The aim is to find the biaxial strain in the (0001) plane at which the in-plane stress of GaIn3O6 (R3) reaches 4.66 GPa, within 0.50 GPa, using PBEsol calculations in VASP. At present, the calculations can be carried out at -1.5, -0.75, +0.75 and +1.5 % only.

The search begins at +0.75 %, which gives 2.53 GPa. The value so far is too low. Because more stretching needs more tensile stress, the next run uses +1.5 %, which gives 4.99 GPa. After two runs, +1.5 % gives 4.99 GPa, which is close enough to 4.66 GPa.